# Substitution energy as a selection criterion for chlorine-doped crystals that contain sulfur

Calculations with PET-OMat-S+D3(BJ) in UPET are carried out on 8 chlorine-doped crystals that contain sulfur, one at a time, to find one with a substitution energy of -0.53 eV, within 0.07 eV. Earlier calculations provide the change in volume per atom for every candidate, as summarised in the following table.

```
candidate,crystal structure,defect,change in volume (%)
W2Mo2TeS7,P3m1,"Cl-doped, cell of 36 atoms",0.198
Hf2Si2SeS,P4mm,"Cl-doped, cell of 24 atoms",0.756
ZrTiSeS3,P3m1,"Cl-doped, cell of 24 atoms",-0.297
SnSeS,P3m1,"Cl-doped, cell of 24 atoms",0.592
Li3PSeS3,Cm,"Cl-doped, cell of 64 atoms",0.176
ZrSeS,P3m1,"Cl-doped, cell of 27 atoms",-0.875
W2SeS3,P3m1,"Cl-doped, cell of 24 atoms",-0.616
HfSnSeS3,P3m1,"Cl-doped, cell of 24 atoms",-0.530
```

Previous calculations on chlorine-doped crystals that contain sulfur show a tendency for the substitution energy to be higher when the change in volume per atom is larger. This tendency informs the choice of the next candidate.

Starting with Cl-doped Hf2Si2SeS, the result obtained is 0.62 eV.

The target has been exceeded, which calls for a smaller change in volume per atom. The next candidate is Cl-doped ZrTiSeS3, with -0.297 %, and the result is -1.14 eV.

A straight line through the last two results places the target at a change in volume per atom of about 0.068 %. Of the remaining candidates, Cl-doped Li3PSeS3 comes closest, at 0.176 %, and gives -0.87 eV.

Being below the target, this result points to a crystal with a larger change in volume per atom. Cl-doped SnSeS, whose change in volume per atom is 0.592 %, gives -0.55 eV.

This crystal meets the criterion, and no further candidates need to be examined.